## Controlling the Fermi velocity of IrMo (R-3m) by biaxial strain in the (0001) plane

The question is at which biaxial strain in the (0001) plane the Fermi velocity of IrMo (R-3m) reaches 6.13 ×10⁵ m/s, within 0.03 ×10⁵ m/s. Calculations with PBEsol in VASP 6.6.1 answer it. Calculations are available only at 0, +1.5, +3 and +4.5 %, so the answer must be chosen from these settings.

Starting at 0 % gives 6.37 ×10⁵ m/s.

The value from the first run, made at a limiting setting, exceeds the target. The search therefore continues on the only side left, where +3 % gives 6.13 ×10⁵ m/s.

This agrees with the target of 6.13 ×10⁵ m/s within the tolerance, so the search ends after two runs.